## Finding the biaxial strain in the (10-10) plane that gives AlInS3 (P6_3/mmc) the wanted band gap

For AlInS3 (P6_3/mmc), we search for the biaxial strain in the (10-10) plane that gives a band gap of 0.986 eV, within 0.010 eV. Each run uses PBEsol in VASP 6.6.1. Only -2, -1, 0, +1 and +2 % are available as settings for the runs.

Our first run uses 0 % and returns 1.124 eV.

Since the value is too high and one point gives no direction, we add a run at -2 %, which yields 1.173 eV.

Since that step goes the wrong way, we try +1 %, on the other side, which gives 1.058 eV.

The linear estimate from the last two runs points to about +2.9 %, so we run the nearest setting, +2 %, and get 0.980 eV.

This meets the target of 0.986 eV within the tolerance, which ends the search after four runs.